This section looks for the strain along [010] under uniaxial stress that gives AlIn3Sb3As (Pm) a mean nearest-neighbour distance of 2.7144 Å, within 0.0008 Å. All runs use MACE-MPA-0 in MACE 0.3.16. Calculations are available only at 0, +1.2, +2.4 and +3.6 %.

At 0 %, the first run gives 2.7091 Å.

A result that is too low calls for a change of setting. The change is chosen because stretching a crystal usually moves its atoms apart. +1.2 % is taken next. It yields 2.7140 Å.

This value is close enough to the target. The search is complete.